A target in-plane stress of 3.812 GPa for PtS (P4_2/mmc), within 0.900 GPa, is approached by varying the biaxial strain in the (100) plane, with each run computed using PBEsol in VASP. No settings other than -3, -1.5, +1.5 and +3 % were available for the calculations.

The first run, at −1.5 %, gives −4.894 GPa.

+3 % was tried next, because the value so far was too low and more stretching needs more tensile stress. It gave 8.167 GPa.

The target is estimated at roughly +1.5 % by a straight line through the last two points. The calculation is performed at the nearest available setting, +1.5 %, giving 4.379 GPa.

With this value, the target of 3.812 GPa is reached within the tolerance after three runs, and the search was stopped.

All runs described above are listed in the table below in the order in which they were performed.

| strain (%) | in-plane stress (GPa) |
|---|---|
| −1.5 | −4.894 |
| 3 | 8.167 |
| 1.5 | 4.379 |